The question is which of 12 crystals of three elements has a lattice thermal conductivity at 300 K of 12.5 W/(m K), within 2.0 W/(m K). The lattice thermal conductivity at 300 K is calculated for one candidate at a time with PET-OMat-S+D3(BJ) in UPET 0.3.1.

The table below gives the known mean atomic mass of every candidate.

| candidate | structure | mean atomic mass (u) |
|---|---|---|
| Y2SO2 | P-3m1 | 48 |
| InAgO2 | P6_3/mmc | 64 |
| AlBP2 | P-4m2 | 25 |
| LiZnAs | half-Heusler | 49 |
| Ga3InP4 | P-43m | 56 |
| CsZnP | P-6m2 | 76 |
| Al2GaN3 | P-3m1 | 28 |
| AlGaO3 | R3m | 29 |
| Ga2BiAs | P-4m2 | 106 |
| CsZnSb | P-6m2 | 107 |
| Zn2CdSe3 | P3m1 | 80 |
| Zn2BeS3 | R3m | 39 |

For crystals of three elements, the lattice thermal conductivity at 300 K is mostly lower where the mean atomic mass is higher, according to earlier results. This relation informs the selection.

Beginning with Zn2BeS3, the calculation yields a lattice thermal conductivity at 300 K of 21.9 W/(m K). The result lies above the target. Moving to a higher mean atomic mass, the next candidate is LiZnAs (49 u), which gives 8.1 W/(m K). From the last two results, a straight line gives a mean atomic mass of about 46 u as the estimate for the target. The candidate closest to it among those remaining is Y2SO2 (48 u), for which the calculation gives 15.2 W/(m K). The search is concluded without a match. On the basis of the results so far and the rule guiding the search, the desired crystal should have a mean atomic mass between 48 u and 49 u, yet none of the untried candidates falls within that interval. The closest result was that of Y2SO2, at 15.2 W/(m K).